A crystal with a set band gap among crystals that contain zinc

Which of 13 crystals that contain zinc has a band gap of 3.305 eV, within 0.080 eV? The band gap is calculated for one candidate at a time, with PBEsol in VASP.

The following table gives the formation energy of each candidate. All values come from earlier calculations.

```
candidate,structure,formation energy (eV/atom)
BaZnPdSb2,P4/nmm,-0.7093
ZnAgSb,half-Heusler,0.0785
ZnCd2Hg2S5,Imm2,-0.4661
Zn3CdTeSe2S,Cm,-0.5696
Mg2ZnCdO4,P4mm,-1.9463
HfZn2SiO6,P2_1/c,-2.4410
Mg2ZnCdS4,Cm,-1.0560
ZnCu2SnSe3S,Cm,-0.3932
Zn3CdO4,P-4m2,-1.3515
Zn3CdTe2SeS,Amm2,-0.5018
ZnCoSn2S4,P4/mmm,-0.1578
MgZn2CdO4,Amm2,-1.6287
Ba3Sr3Zn2N6,P-6,-0.4272
```

The search relies on earlier results for crystals that contain zinc. In these, the band gap is mostly smaller where the formation energy is higher. Mg2ZnCdS4 is calculated first. It gives 2.080 eV. Too low. So the next pick has a lower formation energy. Mg2ZnCdO4, with -1.9463 eV/atom, gives 0.603 eV. The result for Mg2ZnCdO4 moved away from the target, against the rule of thumb. The formation energy is not all that counts. The search goes on. Since the value is too low, a crystal with a lower formation energy is chosen next. This is HfZn2SiO6, with -2.4410 eV/atom, and it gives 3.295 eV. The target was 3.305 eV. This crystal meets it. No further candidates are needed.